**A target Debye temperature among crystals that contain gold**

We look for a Debye temperature of 304.0 K, within 5.0 K, among 12 crystals that contain gold. One crystal is calculated at a time. The method is SevenNet-l3i5, and the program is SevenNet 0.13.0.

The table below lists the volume per atom of each candidate. These values come from earlier calculations.

```
candidate    structure  volume per atom (Å³)
AuPt           WC type                16.861
Cu4Au3PdSn4       Amm2                18.407
CoAu2Rh           C2/m                15.572
Ni3Au             R-3m                13.161
Cu2AgAuSn4        P3m1                21.575
Ni4CuAuSn2        Amm2                14.231
NaAuO           P4/mmm                16.048
AuPt              R-3m                16.810
Ag3Au5Sn8         C2/m                23.800
InAg3Au            R3m                19.219
InCoAu2Bi         P3m1                22.884
CoNiAu2Sn4        C2/m                20.147
```

For crystals that contain gold, earlier data link volume per atom and Debye temperature in opposite directions. A larger volume per atom mostly comes with a lower Debye temperature. The search follows this link.

First, NaAuO is calculated. It gives 238.0 K. This lies below the target. Next is Ni3Au, whose volume per atom is smaller, at 13.161 Å³. Its result is 305.2 K. This matches the target of 304.0 K within the tolerance. The search ends with this crystal.